This brief records a search for the number of layers that brings the band gap of HfSeS (P3m1) to 1.349 eV, to within 0.009 eV, using HSE06@PBE as implemented in GPAW. All calculations start from geometries previously relaxed with PBE+D3(BJ). Calculations are available only at the following settings: 1, 2, 3 and 5 layers.

The run at 1 layer returns 1.541 eV. An extreme setting was used for the first run, and the resulting value exceeded the target. The remaining settings all lie on one side of it. Of these, 3 layers came next and gave 1.397 eV.

Because the previous step fell short, the search proceeds further, to 5 layers. The value obtained is 1.352 eV. The target is thereby reached within the tolerance, which ends the search after a total of three runs.

Table of all runs, listed in the order of execution:

| layers | band gap (eV) |
|---|---|
| 1 | 1.541 |
| 3 | 1.397 |
| 5 | 1.352 |